Calculations with PBE, carried out in VASP, are used to find the share of Se replaced by S at which Tl3Se3N (R3m) has a density of 6.90 g/cm³, to within 0.04 g/cm³. At settings other than 0, 33.3, 66.7 and 100 %, no runs could be done.

The first run, at 33.3 %, gives 7.06 g/cm³.

Being too high, the result calls for a change of setting whose direction is not yet known. The run at 66.7 % gives 6.89 g/cm³. This result is close enough to the target of 6.90 g/cm³, so the search stops here, after two runs in total.